I have 10 crystals of space group P4/mmm to choose from, and I want one with a Debye temperature of 243.5 K within 10.0 K. I compute the Debye temperature for one candidate at a time, with PET-OMAD-S in UPET.

I start from earlier calculations, which give the volume per atom for every candidate:

| candidate | volume per atom (Å³) |
|---|---|
| K4SeS | 34.793 |
| NbRh | 15.308 |
| YSc2AlN4 | 11.474 |
| TaPtSi2 | 14.319 |
| TaNb2Ru3 | 15.494 |
| WSO2 | 16.894 |
| La2SbAs | 31.546 |
| CaGe2Sn | 21.577 |
| TiAlMo2 | 15.316 |
| Al2NiOs | 12.644 |

I used a trend from earlier results for crystals of space group P4/mmm. Those with a larger volume per atom mostly have a lower Debye temperature.

First I calculated NbRh, and the Debye temperature is 359.3 K.

Since the result is too high, I moved to CaGe2Sn, whose volume per atom is larger at 21.577 Å³. The result is 238.9 K.

This is the crystal I was looking for, so the search ends after two runs.